Target mean nearest-neighbour distance of TiVC2 (R-3m) and the corresponding biaxial strain in the (11-20) plane

This memo sets out a search for the biaxial strain in the (11-20) plane giving TiVC2 (R-3m) a mean nearest-neighbour distance of 2.09 Å within 0.01 Å, using PBE calculations in VASP. Runs are limited to -3, -2, -1 and 0 %, and no intermediate settings are available.

Starting at 0 %, the value obtained is 2.11 Å.

The result stands too high, and stretching a crystal usually moves its atoms apart. On that basis -2 % is chosen next and gives 2.06 Å.

The last two runs, joined by a straight line, point to about -0.8 %. The run at -1 %, the nearest available, gives 2.09 Å.

This meets the target of 2.09 Å within tolerance. The search is complete after three runs.

The following table summarises every run, in the sequence in which each was made.

```
strain (%)  mean nearest-neighbour distance (Å)
0                                          2.11
-2                                         2.06
-1                                         2.09
```